This search runs through 10 crystals of space group P4mm that contain tungsten, one calculation at a time, until one has a basal-plane Drude plasma energy of 4.036 eV, within 0.060 eV. All calculations use PBE in VASP.

The table below gives the volume per atom for each candidate, taken from earlier calculations.

| candidate | volume per atom (Å³) |
|---|---|
| TaWSi2Ge2 | 15.053 |
| AlNiCuW | 13.112 |
| TiCoRuW | 13.989 |
| WMoSi2Ge2 | 14.513 |
| TiPtRuW | 15.617 |
| NbWSi2Ge2 | 15.067 |
| TiAgRuW | 16.242 |
| TiCuRuW | 14.615 |
| NbCr2WN2 | 10.989 |
| TiNiRuW | 14.334 |

Earlier results for crystals of space group P4mm that contain tungsten show that those with a larger volume per atom mostly have a lower basal-plane Drude plasma energy. This trend guides the choice among the candidates.

For NbWSi2Ge2, tried first, the basal-plane Drude plasma energy is 4.233 eV.

The result is above the target. Turning to a crystal with a larger volume per atom, we pick TiPtRuW (15.617 Å³) and get 4.592 eV.

The result for TiPtRuW moved away from the target, against the rule of thumb, so the volume per atom is not all that counts. The search goes on. To bring the value down toward the target, we take TiAgRuW, with a larger volume per atom of 16.242 Å³. Its result is 4.040 eV.

The value now falls within the accepted range around the target, so this is the crystal the search was after.